The question was which of 13 crystals of space group P3m1 that contain gold had an elastic constant C33 of 231.19 GPa, within 6.00 GPa. We calculated the elastic constant C33 one candidate at a time, with PBEsol in VASP.

From earlier calculations we already had the volume per atom of each candidate, listed below.

\begin{tabular}{lr}
\hline
candidate & volume per atom (Å³) \\
\hline
In2Cu2Au & 17.52 \\
InNi2AuBi & 17.75 \\
InAuPd2 & 16.83 \\
InAuPdSb & 20.95 \\
GaAuPdSn & 19.20 \\
In2Ni2Au & 16.59 \\
InCu2Au & 15.73 \\
AuPdSnSb & 21.30 \\
InAuPdSn & 20.80 \\
InAuSb2 & 30.99 \\
In2AuPd2 & 18.89 \\
InAg2Au & 18.11 \\
Rb2Au6P2IBr & 29.66 \\
\hline
\end{tabular}

For crystals of space group P3m1 that contain gold, earlier results suggested that when the volume per atom was larger, the elastic constant C33 was mostly lower. That steered the choice.

1. We picked InAuPdSb to start with, and it came out at 172.12 GPa.
2. It was too low, so we went for a crystal with a smaller volume per atom. That was InAuPd2, at 16.83 Å³, and it came out at 243.04 GPa.
3. We drew a straight line through the last two points, which hit the target at a volume per atom of about 17.52 Å³. The closest remaining candidate was In2Cu2Au (17.52 Å³), and it came out at 230.68 GPa.

That result met the target, and we were done after three runs.